This page records a search among 13 crystals of space group I-4 for a band gap of 2.565 eV (tolerance 0.100 eV). Each candidate was calculated individually with PBEsol as implemented in GPAW. The table below gives, for each candidate, the volume per atom obtained in earlier calculations.

| candidate | volume per atom (Å³) |
|---|---|
| CaMgTe2Se8 | 25.579 |
| AlAsO4 | 16.441 |
| Al5AsP4 | 20.987 |
| BPS4 | 18.515 |
| ZnGaInTe4 | 30.934 |
| YGaCu2S4 | 20.474 |
| ZrZnCuAgSe4 | 23.898 |
| InTlTe5 | 33.200 |
| ZrSi4C5 | 11.385 |
| Ga4SbAs5 | 25.012 |
| BaSrHfTiO6 | 13.146 |
| Li2GaInTe4 | 30.945 |
| Na2AlBSe4 | 22.611 |

For crystals of space group I-4, earlier results indicate that the band gap is mostly smaller where the volume per atom is larger. The choice of candidates follows this tendency.

For YGaCu2S4, the first candidate, the calculated band gap is 1.334 eV. The next candidate is BaSrHfTiO6, selected for its smaller volume per atom of 13.146 Å³, since the previous value was too low. Its result is 2.541 eV. This crystal meets the target within the tolerance and is the one sought.